The workflow varies the biaxial strain in the (010) plane for CsCdI2Cl (Pmmm). It stops when the calculated minimum direct gap is within 0.005 eV of 1.498 eV. All runs use LDA in VASP. The structures used here come from a prior relaxation with PBE. Calculations are restricted to the settings -1, -0.5, 0, +0.5 and +1 %.

Run one uses +0.5 %. It yields 1.571 eV. The result lies above the target. The direction of change is not yet known. The next run, at 0 %, gives 1.548 eV. The linear estimate through the two latest points is −1.09 %. Rounded to an available setting, this is −1 %. The calculation there gives 1.497 eV. The result matches the target of 1.498 eV within the tolerance. No further runs are needed.